Question: at which biaxial strain in the (111) plane does the volume per atom of Sr7CaTi8O24 (Pm-3m) reach 11.861 Å³, within 0.020 Å³? We answer this with rigid-ion Morse calculations in LAMMPS. The list of possible settings is fixed: -1, -0.5, 0, +0.5 and +1 %. Runs at other settings are not possible.

We start at 0 %. The result is 11.988 Å³.

So far the result is too high. From physics, stretching a crystal usually gives it more volume. The next setting is chosen on the side this points to. -1 % gives 11.811 Å³.

The last two runs suggest, by a straight line, a setting of about -0.72 %. The closest we can use is -0.5 %. It gives 11.899 Å³.

The target of 11.861 Å³ lies between the results for -1 % and -0.5 %. These two settings are neighbours. Neither result falls within the tolerance. The nearest is -0.5 %, at 11.899 Å³. A linear estimate puts the matching setting at about -0.72 %.